A search was undertaken among 13 crystals of four elements for a band gap of 2.76 eV, within 0.20 eV. Candidates are treated individually, with revPBE in VASP.

The table below records the mean nearest-neighbour distance of the candidates, taken from earlier calculations.

```
candidate,mean nearest-neighbour distance (Å)
Mg2MoN2Cl (P-6m2),2.19
Ba2YNbO6 (Fm-3m),2.26
KLaHf2O6 (Amm2),2.20
YSc2InN4 (I4/mmm),2.34
Cd2PbSe2S (P-3m1),2.90
TaWMo2N2 (P4mm),2.17
Hg2PbSe2S (P-3m1),2.93
SnPbBiAs (R3m),2.90
Sr2HfGeO6 (Fm-3m),2.13
Mg2PbSe2S (P-3m1),2.81
Sr2ZrGeO6 (Fm-3m),2.13
AlGaSbAs (P3m1),2.57
Sr2TiGeO6 (Fm-3m),2.11
```

For crystals of four elements, a larger mean nearest-neighbour distance has mostly been accompanied by a smaller band gap in earlier results. This relation is used to direct the search.

The search started from Cd2PbSe2S, for which the calculated band gap is 0.32 eV. The last result is too low, so a crystal with a smaller mean nearest-neighbour distance was taken next: YSc2InN4, with a mean nearest-neighbour distance of 2.34 Å. It gave 0.75 eV. Because the result is too low, a candidate with a smaller mean nearest-neighbour distance followed, namely Sr2HfGeO6 with 2.13 Å. The calculated value is 4.02 eV. The last two results, taken on a straight line, point to a mean nearest-neighbour distance of approximately 2.21 Å. This is best matched among the remaining crystals by KLaHf2O6, with 2.20 Å. The result was 3.57 eV. From a linear estimate through the last two points, a mean nearest-neighbour distance of about 2.33 Å is expected to meet the target. Ba2YNbO6, with 2.26 Å, lies closest, and it gave 2.84 eV. The result matches the target of 2.76 eV, so this is the crystal that was looked for.